At which pressure does the mean nearest-neighbour distance of LiNbO2 (P6_3/mmc) come to 2.078 Å, within 0.001 Å? I answered this with LDA calculations in VASP 6.6.1. The available settings are 0, 1.5, 3 and 4.5 GPa. No runs are possible between or beyond these values.

The first run, at 0 GPa, gave 2.086 Å.

The value so far is too high. Since pressure usually brings the atoms closer together, I moved to 3 GPa, which gave 2.071 Å.

A linear estimate from the last two runs points to about 1.6 GPa. I used 1.5 GPa, the closest available setting, and it gave 2.078 Å.

Since this lies within the tolerance, no further runs were needed. The search took three runs in total.